The task is to find the share of Se replaced by S at which the lattice parameter c of GaCuSe2 (I-42d) reaches 10.9306 Å, within 0.0300 Å. We answer this with PBEsol calculations in the unnamed plane-wave code. Runs can only be done at the following settings: 0, 25, 50, 75 and 100 %.

The first setting is 100 %, which gives 10.4859 Å. The first run used the setting at one end of the range, and its result was too low. That leaves only the settings on one side, so the next run uses 75 %, which gives 10.6317 Å. A linear estimate from the last two runs points to about 24 %. We take 25 %, the closest available setting, and get 10.9238 Å. This is within the tolerance of the target, so the search stops here.